Here I try to find, out of 9 crystals of space group Imm2, one whose band gap is 0.6 eV within 0.1 eV. Each candidate is calculated separately with LDA in GPAW. I used structures that had been relaxed beforehand with PBE+D3(BJ).

For all candidates, the mean atomic mass is known in advance:

| candidate | mean atomic mass (u) |
|---|---|
| Zn2CdSnO4 | 53.2 |
| AlB3P2N2 | 18.7 |
| InB3P2N2 | 29.7 |
| AlB3As4 | 44.9 |
| In2Se3 | 93.3 |
| AlB3P4 | 22.9 |
| AlB3N4 | 14.4 |
| HgO | 108.3 |
| GaB3P2N2 | 24.0 |

My choice was guided by earlier results for crystals of space group Imm2. In these, a higher mean atomic mass mostly comes with a smaller band gap.

The first candidate is In2Se3, with a band gap of 0.0 eV.

To bring the value up, I pick Zn2CdSnO4, with a lower mean atomic mass (53.2 u), and get 0.4 eV.

From a straight line through the last two points, the target should lie at a mean atomic mass of about 33.2 u. Among the remaining crystals, InB3P2N2 at 29.7 u is closest. It gives 0.5 eV.

This crystal meets the target of 0.6 eV, which ends the search.